The aim is to find the share of Mo replaced by V at which the density of Mo (bcc) reaches 7.1 g/cm³, within 0.2 g/cm³. Calculations with rSCAN in VASP 6.6.1 are used to answer this. Runs can be performed at 0, 25, 50, 75 and 100 %, and at no settings in between.

A first calculation at 50 % returns 8.5 g/cm³. The value is above the target. Since one run alone does not indicate the direction, a second calculation follows at 0 %, yielding 10.2 g/cm³.

From the last two runs, a linear estimate puts the target at about 91 %. The closest setting available is 100 %, and there the result is 6.4 g/cm³. A linear estimate from the last two results places the target near 82 %, so the next run is at 75 %, the closest available setting. It yields 7.5 g/cm³. Both neighbouring settings, 75 % and 100 %, miss the tolerance, although the target of 7.1 g/cm³ lies between their results. The search therefore reports 75 % as the closest, with 7.5 g/cm³. Interpolating linearly between the two results gives an estimate of about 84 %.